## Selecting from crystals of space group R3 by band gap

Which of the 10 crystals of space group R3 reaches a band gap of 1.9 eV, within 0.2 eV? To answer this, r2SCAN calculations in VASP are run for one candidate at a time. Before these calculations, all structures were relaxed with PBE.

Known in advance, the mean atomic mass of the candidates is shown below.

| candidate | mean atomic mass (u) |
|---|---|
| ScAl2BiO6 | 40.4 |
| Pd4Te3S5 | 80.7 |
| ScTiBi2O6 | 60.7 |
| Ga2InBiO6 | 55.9 |
| TaWMoP3 | 92.3 |
| YSc3O6 | 32.0 |
| FeNi2SbO6 | 39.1 |
| Cr2BiSbO6 | 53.1 |
| MnFeBi2O6 | 62.5 |
| MgZnSiGeO6 | 28.6 |

Guiding the choice is a trend seen in earlier results for crystals of space group R3, where a higher mean atomic mass mostly goes with a smaller band gap. Starting with YSc3O6, the calculation gives 4.9 eV. With the result too high, MnFeBi2O6 is chosen for its higher mean atomic mass of 62.5 u. It yields 0.0 eV. Linear estimation from the last two results suggests a mean atomic mass of about 50.7 u. With 53.1 u, Cr2BiSbO6 is the nearest candidate left. It yields 0.7 eV. According to a straight line through the last two points, a mean atomic mass of about 37.0 u should meet the target. The closest remaining choice, FeNi2SbO6 at 39.1 u, gives 0.8 eV. Based on the results so far and the selection rule, the crystal sought should have a mean atomic mass between 32.0 u and 39.1 u. None of the candidates not yet tried lies there, so the search closes after four runs without a match. The closest computed value belonged to FeNi2SbO6: 0.8 eV.